# Target ionisation energy among films with (010) faces

Which of 8 films with (010) faces has an ionisation energy of 5.610 eV, within 0.070 eV? Candidates were calculated one at a time with HSEsol in the unnamed code. The crystal structures had been relaxed with PBE beforehand.

The table below lists the band gap of each candidate, taken from earlier calculations.

```
candidate,crystal structure,film,band gap (eV)
GaIn2Sb2As(010),Cm,9.0 Å,1.34
SnSiO4(010),–,"10 Å, O at the surface",2.68
Zn2Cd3S5(010),Cm,8.1 Å,2.82
ScAlIn2N4(010),Cm,6.9 Å,2.21
Ta2O5(010),Pmmn,19.7 Å,2.44
Sc3AlN4(010),C2/m,6.2 Å,2.15
Si3Ge4Sn2C(010),Cm,3.9 Å,1.02
MgZn2CdO4(010),Amm2,8.0 Å,0.60
```

Previous results for films with (010) faces indicated that the ionisation energy mostly rose with the band gap, those with a larger band gap having a higher ionisation energy. The search followed this.

Ta2O5(010) came first and gave an ionisation energy of 6.705 eV.

Being too high, the result pointed to a smaller band gap. GaIn2Sb2As(010) (1.34 eV) was calculated next and gave 5.088 eV.

Being too low, the result pointed to a larger band gap. Sc3AlN4(010) (2.15 eV) was calculated next and gave 4.098 eV.

Against the rule of thumb, Sc3AlN4(010) took the result further from the target. The band gap was clearly not the only factor, and the search continued. Since the value fell short of the target, ScAlIn2N4(010), with its larger band gap of 2.21 eV, was taken next, giving 5.575 eV.

This crystal met the target within the tolerance, so the search ended here.